**Which of the films that contain barium has the wanted minimum direct gap**

The question is which of 11 films that contain barium has a minimum direct gap of 3.02 eV, within 0.10 eV. The minimum direct gap is calculated for one candidate at a time, with PBEsol in VASP 6.6.1. The following table lists the mean nearest-neighbour distance of the candidates. Each value is taken from earlier calculations.

```
candidate,crystal structure,film,mean nearest-neighbour distance (Å)
BaZnAsF(100),P4/nmm,4.2 Å,2.4842
BaSrHf2O6(100),I-42m,8.7 Å,2.1177
BaGeO3(001),P2_12_12_1,6.4 Å,1.9288
BaCdTe2(110),–,"10 Å, Cd at the surface",3.0623
BaCdSbF(100),P4/nmm,6.8 Å,2.6724
BaSe(001),rock salt,9.8 Å,3.2412
BaSeO3(010),P2_1/m,8.5 Å,1.8976
Ba2TaBiO6(010),C2/m,12.1 Å,2.1342
BaO(001),rock salt,14.0 Å,2.6538
BaLaHfBiO6(001),–,"9 Å, Bi at the surface",2.1601
BaZrS3(001),Pnma,6.9 Å,2.5530
```

Earlier results for films that contain barium help here. In them, mean nearest-neighbour distance and minimum direct gap mostly move in opposite directions. The choice of candidate follows from this.

1. The first crystal tried is BaSeO3(010). The result is 3.53 eV.
2. This result is too high. A crystal with a larger mean nearest-neighbour distance is tried next. That is BaSrHf2O6(100), with a mean nearest-neighbour distance of 2.1177 Å. It gives 3.66 eV.
3. The value for BaSrHf2O6(100) went away from the target. This contradicts the rule of thumb. The mean nearest-neighbour distance is only part of the picture. The search goes on from here. Since the result is too high, the next candidate has a larger mean nearest-neighbour distance. It is BaLaHfBiO6(001), whose mean nearest-neighbour distance is 2.1601 Å. The calculation gives 2.98 eV.

The result lies within the tolerance. So this is the crystal sought.